# The mean nearest-neighbour distance of LaGa2Ni (Cmmm) as the biaxial strain in the (001) plane is varied

In this exercise we ask at which biaxial strain in the (001) plane the mean nearest-neighbour distance of LaGa2Ni (Cmmm) reaches 2.592 Å, within 0.001 Å. We answer the question with LDA calculations in VASP 6.6.1. Only 0, +0.75, +1.5 and +2.25 % are available as settings for the runs, and any answer must be chosen from among them.

At 0 %, where we start, the calculation gives 2.581 Å. Since the value is too low and stretching a crystal usually moves its atoms apart, there is no need to test settings on the other side. The next run, at +1.5 %, produces 2.602 Å. The linear estimate based on the last two runs is about +0.79 %. Since +0.75 % is the nearest setting we have, we run there and find 2.591 Å. That meets the target of 2.592 Å: at +0.75 % the value is 2.591 Å, and the search ends after three runs.